Target effective electron mass among crystals that contain gallium

Using PBEsol+D3(BJ) in GPAW, I calculate the effective electron mass of 15 crystals that contain gallium one at a time until one gives 0.310 mₑ within 0.010 mₑ.

The table gives the band gap of each candidate, taken from earlier calculations.

| candidate | band gap (eV) |
|---|---|
| GaN (wurtzite) | 1.84 |
| AlGa2Sb3 (P3m1) | 0.48 |
| AlGa2P3 (P3m1) | 1.44 |
| Li2Ga2TeSe3 (C2) | 2.06 |
| Ga2Au2TeS3 (C2) | 0.83 |
| Al2GaInO6 (R3) | 3.11 |
| Ga2InP3 (P3m1) | 1.06 |
| GaInS2 (P-6m2) | 0.99 |
| Al2GaIn3As3P3 (Cm) | 0.63 |
| LiGaC (half-Heusler) | 0.91 |
| Ga3SbAsP (Pmm2) | 0.34 |
| LiGaO2 (R-3m) | 3.94 |
| AlGa2As3 (Imm2) | 1.06 |
| AlGa2N3 (Cmc2_1) | 2.63 |
| GaInS2 (R3m) | 0.97 |

My choice was guided by earlier results for crystals that contain gallium. In these, a larger band gap mostly comes with a larger effective electron mass.

My first calculation is for LiGaC and gives 0.288 mₑ. Too low, so next comes Ga2InP3 with a larger band gap of 1.06 eV, giving 0.096 mₑ. Contrary to the rule of thumb, Ga2InP3 took the value further from the target. The band gap clearly does not decide everything, and I go on. To bring the value up, I pick Al2GaInO6, with a larger band gap (3.11 eV), and get 0.310 mₑ. This is the crystal I was looking for.